# A search for a given c-axis lattice thermal conductivity at 300 K among crystals that contain indium

Which of 12 crystals that contain indium has a c-axis lattice thermal conductivity at 300 K of 8.56 W/(m K), within 1.00 W/(m K)? The c-axis lattice thermal conductivity at 300 K is calculated with r2SCAN in the unnamed plane-wave code, one candidate at a time. The following table gives the mean atomic mass, which is known in advance for all candidates:

```
candidate         mean atomic mass (u)
GaIn3P4 (P3m1)                      67
InSb (wurtzite)                    118
GaIn3As4 (P3m1)                     89
In2SbP (P-4m2)                      96
InN (wurtzite)                      64
GaIn5Sb6 (P3m1)                    115
InAs (wurtzite)                     95
GaIn3N4 (P3m1)                      59
InP (P4_2/mnm)                      73
GaIn5N6 (P3m1)                      61
GaIn5As6 (P3m1)                     91
InPO4 (I4_1/amd)                    35
```

Earlier results for crystals that contain indium show that those with a higher mean atomic mass mostly have a lower c-axis lattice thermal conductivity at 300 K, and this guides the choice.

The first candidate is GaIn3As4, with a c-axis lattice thermal conductivity at 300 K of 15.38 W/(m K).

That is too high, so the next candidate should have a higher mean atomic mass: In2SbP, with 96 u. It gives 13.42 W/(m K).

The last two results, joined by a straight line, point to a mean atomic mass of about 113 u. Of those left, GaIn5Sb6 with 115 u is nearest. It yields 8.75 W/(m K).

This crystal matches the target of 8.56 W/(m K) within the tolerance, so it is the one we were looking for.